Using PET-MAD-S 1.6 in UPET, I vary the pressure until the density of CoGe (P2_13) is 9.27 g/cm³ to within 0.02 g/cm³. Runs are possible at 0, 2, 4, 6 and 8 GPa and at no other setting.

At 0 GPa the result is 9.16 g/cm³.

The current value is too low, and pressure raises the density. That points me to 2 GPa, which came out at 9.28 g/cm³.

That matches 9.27 g/cm³ within tolerance. Done.